The task in this entry is to find the pressure at which the mean nearest-neighbour distance of BaSnO3 (R-3) comes to 2.0918 Å, with a tolerance of 0.0030 Å. I use rigid-ion Morse in LAMMPS. The available settings are limited to 0, 5, 10 and 15 GPa. No other settings can be run.

A first calculation at 0 GPa yields 2.1580 Å.

So far the result is too high. It is known that pressure usually brings the atoms closer together. This points me to 5 GPa, and that run gives 2.1310 Å.

Drawing a straight line through the two latest results, I expect the target at roughly 12.3 GPa. The nearest setting I can use is 10 GPa. It gives 2.1088 Å.

On a straight line through the last two runs the target lies at about 13.8 GPa, so I go to 15 GPa, the nearest setting on offer. It gives 2.0900 Å.

This result lies close enough to 2.0918 Å, and the search ends after four runs.